## Target formation energy: candidates from crystals that contain germanium

The question is which of 11 crystals that contain germanium has a formation energy of -1.66 eV/atom, to within 0.07 eV/atom. The formation energy is calculated for one candidate at a time with PBEsol in Quantum ESPRESSO. Below, for each candidate, is its mean atomic mass, which is known beforehand.

| candidate | mean atomic mass (u) |
|---|---|
| Si2GeSnO8 (P1) | 31.3 |
| ZrHfSiGe (Pmmm) | 92.6 |
| Pd8SiGe3 (Pmm2) | 91.4 |
| Mn6GeSnC2 (P4/mmm) | 54.5 |
| Ni2IrSi2Ge (Pm) | 73.1 |
| SiGeSn2O8 (P2/m) | 38.8 |
| Ti4NiPt3Ge4 (R3m) | 93.8 |
| AuIrGe2 (Pmn2_1) | 133.6 |
| FeGe (P6/mmm) | 64.2 |
| ZrTiSi2Ge2 (C2) | 56.8 |
| GeSnO4 (P2_1/m) | 42.6 |

Among crystals that contain germanium, a higher mean atomic mass has mostly gone with a higher formation energy in earlier results. The search uses this as a guide.

Starting with Ti4NiPt3Ge4: -0.84 eV/atom. As the result is above the target, the next candidate should have a lower mean atomic mass. FeGe, at 64.2 u, comes out at -0.18 eV/atom. Against expectation, FeGe lands further from the target. Mean atomic mass is evidently not the only factor, and the search continues. Since that is too high, Si2GeSnO8 is run next for its lower mean atomic mass (31.3 u). It gives -2.16 eV/atom. On a straight line through the last two results, the target would lie at a mean atomic mass of roughly 39.6 u. Among the remaining candidates SiGeSn2O8 comes closest, with 38.8 u. It gives -1.92 eV/atom. By a linear estimate the target sits at a mean atomic mass of about 46.9 u, so the next candidate is GeSnO4, with 42.6 u, the nearest of those left. Result: -1.64 eV/atom. This crystal is the one sought, and the search ends.